Which of these 9 crystals of three elements has a density of states near the Fermi level of 0.65 states/eV per atom, within 0.02 states/eV per atom? We find out by calculating density of states near the Fermi level for one candidate after another with rev-vdW-DF2 in CP2K. All structures had already been relaxed with r2SCAN+rVV10 before these calculations.

For guidance, this is the known mean atomic mass of each candidate:

```
candidate  structure  mean atomic mass (u)
PtWSe4          P2/m                   116
Re2TeSe3        P3m1                   123
WSnSe4          P3m1                   103
ReSnTe4         P3m1                   136
PtWSe4          P3m1                   116
ZrWSe4          P3m1                    98
TaSi2C3         P3m1                    46
NbPtSe4         P2/m                   101
MoSnTe4         P3m1                   121
```

In crystals of three elements, the trend from earlier results is that the density of states near the Fermi level is mostly higher where the mean atomic mass is higher. We'll let that guide the choice.

First up is ZrWSe4: 0.35 states/eV per atom. This is too low. A crystal with a higher mean atomic mass is next. This is Re2TeSe3, with a mean atomic mass of 123 u. It gives 1.05 states/eV per atom. Fitting a straight line through the last two results, we'd want a mean atomic mass of roughly 109 u. WSnSe4 comes closest among the rest at 103 u. It gives 0.27 states/eV per atom. Since the result is below the target, we pick MoSnTe4 with its higher mean atomic mass of 121 u. That gives 0.65 states/eV per atom. This crystal fits, and the search ends after four runs.